Which strain along [111] under uniaxial stress gives Si3N4 (I-43d) a uniaxial stress of -5.031 GPa, within 1.000 GPa? This is determined with LDA in VASP 6.6.1. No settings other than -2, -1, +1 and +2 % are available for runs.

Starting at -2 % gives -10.588 GPa. So far the result is too low, and because more stretching needs more tensile stress, the search moves to +1 %: 5.027 GPa. A linear estimate through the last two results gives about -0.9 %. Nearest available is -1 %: -5.208 GPa. This is within the tolerance. The search is complete after three runs.